Finding the pressure that gives La4InSi4Sn (P4/m) a target mean nearest-neighbour distance

Which pressure brings the mean nearest-neighbour distance of La4InSi4Sn (P4/m) to 2.7574 Å, within 0.0030 Å? PBE calculations in the unnamed plane-wave code give the answer. Calculations can be done at 0, 1.5, 3, 4.5 and 6 GPa and at no other settings.

The first run, at 0 GPa, gives 2.8258 Å.

The current result is too high. This points to 3 GPa, because pressure usually brings the atoms closer together, and the run at 3 GPa gives 2.7846 Å.

A straight line through the last two runs reaches the target at about 5.0 GPa. The nearest available setting, 4.5 GPa, gives 2.7673 Å.

The linear estimate from the last two runs is about 5.4 GPa, so the next run is at 6 GPa, the nearest setting: 2.7517 Å.

The target of 2.7574 Å falls between the results for 4.5 GPa and 6 GPa, and neither is close enough. The best available is 6 GPa, with 2.7517 Å. Interpolating linearly between the two gives about 5.5 GPa.

In order of execution, the runs described above were:

```
pressure (GPa)  mean nearest-neighbour distance (Å)
0                                            2.8258
3                                            2.7846
4.5                                          2.7673
6                                            2.7517
```